We want to find the pressure at which the mean nearest-neighbour distance of MgZnCd2Te4 (Pm) reaches 2.64 Å, within 0.01 Å. We answer this with calculations using PBEsol in VASP 6.6.1. Only the following settings are possible for the runs: 0, 1.5, 3, 4.5 and 6 GPa.

We begin with a run at 0 GPa. It gives 2.72 Å. The result was too high, so the setting had to change. From physics, pressure usually brings the atoms closer together. This points to 3 GPa, which gave 2.66 Å.

From the last two runs, a straight line puts the target near 4.0 GPa. We use 4.5 GPa, which is nearest. This gives 2.64 Å. That is close enough to the target of 2.64 Å. The search stops here.